## Finding the thickness of a film with (110) faces that gives GaSb (zinc blende) the ionisation energy we want

Here is how I looked for the thickness of a film with (110) faces that brings the ionisation energy of GaSb (zinc blende) to 4.773 eV, within 0.020 eV. All runs used r2SCAN+D4 in the unnamed code. For the setting itself, the options are limited to 4.4, 6.6, 8.8 and 11 Å.

First I tried 4.4 Å and got 4.992 eV. After the first result came back too high at an end of the range, the search could only go one way. 6.6 Å was next in line and returned 4.770 eV. Since that falls inside the tolerance, no further runs were needed. In total it took two runs.